## The formation energy of crystals that contain indium and the search for a target value

Among 10 crystals that contain indium, one with a formation energy of −3.00 eV/atom, within 0.10 eV/atom, is sought. Candidates are calculated one at a time with MACE-MPA-0 in MACE.

Earlier calculations give the mean nearest-neighbour distance of each candidate, as listed below.

```
candidate           mean nearest-neighbour distance (Å)
LiInPb2O6 (Pmm2)                                 2.0877
Ga2In2SiO8 (C2/m)                                1.8672
AlInSbAs (Pmm2)                                  2.6047
Lu2GaInO6 (P-6m2)                                2.0688
Sc2Al5InO12 (R3)                                 1.9189
Al2GaIn2Sb5 (Imm2)                               2.7140
ScAlIn2N4 (C2/m)                                 2.1902
AlIn6As7 (Cm)                                    2.6191
Zn2Al3In (Fmm2)                                  2.6783
GaInN2 (Cm)                                      2.0155
```

Within crystals that contain indium, mean nearest-neighbour distance and formation energy mostly rise together in earlier results, with a larger mean nearest-neighbour distance giving a higher formation energy. This guides which candidate comes next. The first calculation, for Lu2GaInO6, gives −2.84 eV/atom. That lies above the target. Choosing a smaller mean nearest-neighbour distance leads to Sc2Al5InO12, at 1.9189 Å, which gives −3.05 eV/atom. This crystal is the one that was looked for, so the search ends here.